Target minimum direct gap in crystals that contain oxygen

Which of 14 crystals that contain oxygen has a minimum direct gap of 1.491 eV, within 0.200 eV? We calculate the minimum direct gap for one candidate at a time with LDA in the unnamed code. The structures used here come from an earlier relaxation with PBEsol.

For all candidates, the mean atomic mass is known in advance:

| candidate | structure | mean atomic mass (u) |
|---|---|---|
| Sr3V2O8 | R-3m | 38 |
| SiO2 | Pbcn | 20 |
| SrTiO3 | Amm2 | 37 |
| SiO2 | P4_12_12 | 20 |
| MgZnO2 | R-3m | 30 |
| Ba3BPO3 | P6_3/mmc | 63 |
| SrHfAl2O6 | R32 | 42 |
| CaZnC2O6 | R-3 | 23 |
| ZnCdC2O6 | R-3 | 30 |
| TiO2 | Pbcn | 27 |
| Li2TaNbO6 | R3 | 38 |
| SrSc2HfO6 | R32 | 45 |
| SnO2 | Pbcn | 50 |
| GeO2 | Pbcn | 35 |

Among crystals that contain oxygen, a higher mean atomic mass mostly goes with a smaller minimum direct gap. Earlier results show this, and the search uses it.

1. The search begins with MgZnO2, which gives 2.253 eV.
2. Above the target, so we move to a higher mean atomic mass. SrTiO3 has 37 u and gives 2.224 eV.
3. This is too high. So a crystal with a higher mean atomic mass is next: SrHfAl2O6, with 42 u. It gives 3.728 eV.
4. The result for SrHfAl2O6 moved away from the target, against the rule of thumb. So mean atomic mass is not all that counts. The search goes on. As the value was above the target, Ba3BPO3 was calculated next, having a higher mean atomic mass, 63 u. It gave 1.579 eV.

This crystal meets the target of 1.491 eV. The search ends here.